Search over biaxial strain in the (001) plane for a target strain normal to the plane in Al3Ga (C2/m)

Calculations with PET-OMAD-S in UPET are used to find the biaxial strain in the (001) plane at which the strain normal to the plane of Al3Ga (C2/m) equals -1.7 % to within 0.4 %. The available settings are limited to -3, -1.5, +1.5 and +3 %, and no runs are possible in between.

A first run at +3 % gives a value of -3.1 %. The result so far is too low, and a crystal that is stretched in a plane usually gets thinner across it. On that basis the search continues with +1.5 %, which returns -1.6 %. That meets the target of -1.7 % within the set tolerance, so no further runs are needed.